Matching a required Young's modulus within crystals that contain aluminium

Using SevenNet-l3i5 in SevenNet, we calculate the Young's modulus of 10 crystals that contain aluminium in sequence until one reaches 170.26 GPa within 7.00 GPa. The table lists the mean nearest-neighbour distance for every candidate, taken from previous calculations.

```
candidate           mean nearest-neighbour distance (Å)
Al2SnPbO6 (P-3m1)                                 1.958
AlGaBi2 (P3m1)                                    2.785
YScAl2N4 (P2/m)                                   2.153
Ti4AlN5 (R-3m)                                    2.095
Al8CoNi3 (P4/mmm)                                 2.439
Sc2AlGaInN5 (C2/m)                                2.174
Al3GaIn2As3N3 (Cm)                                2.098
AlIn3O6 (R3)                                      2.016
MgSc3ZnAlO8 (R3m)                                 2.006
MgZrAlRu (F-43m)                                  2.823
```

Earlier results for crystals that contain aluminium show that a larger mean nearest-neighbour distance mostly goes with a lower Young's modulus, which guides the choice of candidates.

The first candidate is AlGaBi2, with a Young's modulus of 30.72 GPa. Since the value lies below the target, we choose Al8CoNi3, a crystal with a smaller mean nearest-neighbour distance (2.439 Å). It returns 75.53 GPa. This is too low, so a crystal with a smaller mean nearest-neighbour distance follows: YScAl2N4, with 2.153 Å. It gives 171.49 GPa. This is the crystal sought, and the search ends after three runs.